The task was to find the pressure that brought the volume per atom of PtIr5W6 (Pmm2) to 14.551 Å³, within 0.020 Å³. Calculations were done with PBEsol in GPAW. Runs were possible only at 0, 2.5, 5 and 10 GPa.

A first run at 0 GPa gave 14.753 Å³. The result so far was too high. It is known that pressure lowers the volume per atom, so 5 GPa was chosen next and gave 14.554 Å³. The value was within the tolerance, which ended the search.